We looked for a crystal among 14 films that contain phosphorus whose ionisation energy is 5.638 eV, with a tolerance of 0.050 eV. Each candidate was calculated in turn with PBE+D3(BJ) in VASP. The geometries were relaxed first, using PBE, and then kept fixed for these calculations.

The table below lists the band gap of each candidate, taken from earlier calculations.

```
candidate         crystal structure                     film  band gap (eV)
Al2GaInP4(010)                   Cm                    9.9 Å            1.1
Al2InP2N(010)                     –   12 Å, N at the surface            0.5
Al2AsP(11-20)                   R3m                    9.9 Å            0.9
In5AsP4(100)                   Imm2                    8.5 Å            1.1
SrZnPF(100)                       –   8 Å, Zn at the surface            1.3
Al2InSbP2(010)                    –  12 Å, Sb at the surface            0.3
Al3PN2(110)                  Cmc2_1                   15.1 Å            2.4
InBP2(11-20)                   P3m1                    7.3 Å            0.6
AlGaPN(11-20)                   R3m                    8.7 Å            0.3
GaP(10-10)                 wurtzite                   10.1 Å            1.5
AlInSbP(11-20)                 P3m1                    8.5 Å            0.9
Al4InAs2P3(010)                  Cm                    8.0 Å            1.3
Al2InP3(100)                 Cmc2_1                   12.0 Å            1.8
Al3Ga2As3P2(100)               Imm2                    4.0 Å            1.9
```

Among films that contain phosphorus, earlier results show that a higher ionisation energy is mostly found where the band gap is larger. This guided our choice.

1. First we calculated Al4InAs2P3(010): 5.482 eV.
2. This is lower than we want, so we went to GaP(10-10), whose band gap of 1.5 eV is larger. We get 5.255 eV.
3. With GaP(10-10) the value moved the wrong way, even though the rule of thumb said otherwise. The band gap alone does not settle it, so we went on. With the result below the target, the next choice is Al3Ga2As3P2(100), which has a larger band gap of 1.9 eV. Its result is 5.607 eV.

Since this is within the tolerance of the target, we can stop here.